This section searches 12 crystals that contain scandium for an effective electron mass of 1.263 mₑ, within 0.070 mₑ. Calculations are done individually with VASP, using r2SCAN. Values of minimum direct gap for each candidate, from earlier calculations, are listed below.

| candidate | structure | minimum direct gap (eV) |
|---|---|---|
| Sc2SiGeO7 | Cm | 5.2 |
| Sc2CdO4 | R3m | 2.7 |
| ScAlInN3 | Imm2 | 2.5 |
| LuScO3 | P2_1/m | 4.6 |
| Sc2BN3 | P-3m1 | 2.0 |
| Sc3AlO6 | R-3 | 4.8 |
| ScIn2N3 | P3m1 | 1.0 |
| LaMgScO4 | I4mm | 3.3 |
| ScAgO2 | P6_3/mmc | 3.1 |
| CsNa2ScF6 | I4/m | 5.9 |
| Sc4InN5 | C2/m | 1.7 |
| ScPO4 | Cmmm | 1.8 |

Among crystals that contain scandium, a larger minimum direct gap has mostly been found together with a larger effective electron mass in earlier results. This trend is used to select candidates.

1. First run: ScPO4, with an effective electron mass of 0.549 mₑ.
2. Below target. Next is LaMgScO4, with a larger minimum direct gap (3.3 eV). Result: 0.650 mₑ.
3. The result falls short of the target. The next candidate has a larger minimum direct gap: LuScO3 (4.6 eV), which gives 1.226 mₑ.

This is the required crystal. The search is complete after three runs.